Suppose we need the strain normal to the plane of Re (hcp) to be 1.68 %, to within 0.20 %. At which biaxial strain in the (0001) plane does that happen? Calculations with PBE in SIESTA can tell us. In this tutorial, the only settings we can run are -2.4, -1.2, +1.2 and +2.4 %.

The first calculation, at +1.2 %, gives −0.86 %.

So far the value is too low. Since a crystal that is stretched in a plane usually gets thinner across it, the next setting should lie on the side this points to, so we try −2.4 %. It gives 1.58 %. This meets the target of 1.68 %: at −2.4 %, the result is 1.58 %, found after two runs in total.